## Candidates among crystals of space group I4/mmm with a prescribed maximum zone-centre phonon frequency without LO shift

Which of 15 crystals of space group I4/mmm has a maximum zone-centre phonon frequency without LO shift of 295 cm⁻¹, within 50 cm⁻¹? The maximum zone-centre phonon frequency without LO shift is calculated for one candidate at a time, with PBEsol in VASP. Below, the mean atomic mass, already known for every candidate, is listed.

| candidate | mean atomic mass (u) |
|---|---|
| KO2 | 23.70 |
| Zr2Ag | 96.77 |
| CaC2 | 21.37 |
| NbMo2 | 94.94 |
| Nb3CN2 | 53.12 |
| LiNi2P2 | 37.25 |
| CsS2 | 65.68 |
| Sr2MoO4 | 47.88 |
| Ba3Lu2O6 | 77.99 |
| Li2YB2C | 22.74 |
| InAuSn | 143.50 |
| Y2GaN3 | 48.26 |
| In2TeO2 | 77.85 |
| Ta2Ag3 | 137.10 |
| Ta3Mo2 | 146.95 |

For crystals of space group I4/mmm, earlier results indicate that the maximum zone-centre phonon frequency without LO shift mostly falls as the mean atomic mass rises. Candidates were therefore chosen on this basis.

1. For the first candidate, CsS2, a value of 595 cm⁻¹ is found.
2. With the result too high, NbMo2 is taken next, as its mean atomic mass of 94.94 u is higher. It gives 262 cm⁻¹.

The target 295 cm⁻¹ is thereby met, so this crystal was taken as the one looked for.